Tuning the product of resistivity and mean free path of AlRu (CsCl type) by varying the share of Al replaced by Ti

The task is to find the share of Al replaced by Ti at which AlRu (CsCl type) has a product of resistivity and mean free path of 10.862 ×10⁻¹⁶ Ω m², within 0.400 ×10⁻¹⁶ Ω m². The calculations are carried out with PBEsol in VASP. The runs are restricted to 0, 33.3, 66.7 and 100 %, and no other settings can be used.

We start at 66.7 %, which gives 13.939 ×10⁻¹⁶ Ω m². The result is above the target. To find which way to go, we make a second run at 100 %, which gives 14.455 ×10⁻¹⁶ Ω m². This was the wrong direction. A run at 0 %, on the other side, yields 5.638 ×10⁻¹⁶ Ω m². With the target bracketed by the runs at 0 % and 66.7 %, the next choice is 33.3 %. This gives 10.914 ×10⁻¹⁶ Ω m². The target of 10.862 ×10⁻¹⁶ Ω m² is met within the tolerance, and the search ends here. For exactly 10.862 ×10⁻¹⁶ Ω m², interpolation between the runs gives about 33.0 %.